### Data on Ni2SiGe (Pmc2_1): volume per atom versus biaxial strain in the (001) plane

Calculations with PBEsol in GPAW 26.7.0 were used to determine at which biaxial strain in the (001) plane the volume per atom of Ni2SiGe (Pmc2_1) comes to 12.66 Å³, within 0.03 Å³. Runs are available at -2.4, -1.2, 0, +1.2 and +2.4 % and at no other settings, which means the setting in question can only be one of these.

A first calculation at -1.2 % yields 12.38 Å³. It is known that stretching a crystal usually gives it more volume. With the current value too low, this pointed the search toward 0 %, and the run there gave 12.50 Å³. A linear estimate from the last two results places the target near +1.6 %. The closest setting available is +1.2 %, where the value is 12.67 Å³. The result is within the tolerance of the target, which concludes the search.